For Si4GeSn2C5 (P3m1), we are looking for the biaxial strain in the (0001) plane that gives a volume per atom of 13.64 Å³ within 0.05 Å³. Each run is a PET-OMat-S calculation in UPET. Runs are only possible at -1.5, 0, +1.5 and +3 %.

Starting from +1.5 %, we get 14.28 Å³. So far the result is too high. Since stretching a crystal usually gives it more volume, we moved to −1.5 % next, and that gave 13.66 Å³. That does it. At −1.5 % the result is 13.66 Å³, which meets the target of 13.64 Å³, after two runs in total.